The aim is to find the pressure at which HfMoO5 (C2) has a lattice parameter c of 5.5424 Å, within 0.0050 Å. The runs were made with PET-MAD-S 1.6 in UPET. The choice is limited to 0, 2, 4 and 8 GPa, since these are the only settings at which runs can be made.

The result of the first run, at 0 GPa, is 5.5734 Å. It is known that pressure usually shortens the lattice parameters. As the value obtained so far is too high, the search moves to 4 GPa, and the result there is 5.5177 Å.

Following a straight line through the last two runs, the target lies near 2.2 GPa. The next run uses 2 GPa, the nearest setting, and gives 5.5453 Å. This meets the target of 5.5424 Å within the tolerance, and no further runs are needed.